**Finding the biaxial strain in the (001) plane that gives MnPS3 (C2/m) a chosen minimum direct gap**

The goal here is to find the biaxial strain in the (001) plane at which MnPS3 (C2/m) has a minimum direct gap of 1.045 eV, within 0.008 eV. We answer this with rev-vdW-DF2, using VASP. You may choose only among -1.6, -0.8, 0, +0.8 and +1.6 %, since no other settings can be run.

We start at -0.8 %. This gives 1.001 eV. The value is below the target. With only one run, the direction is not yet known, so we try +0.8 % next, which gives 1.088 eV. From the last two runs, a linear estimate gives about +0.01 %. The run at 0 %, the nearest setting available, yields 1.049 eV. This is within the tolerance, so the search ends after three runs.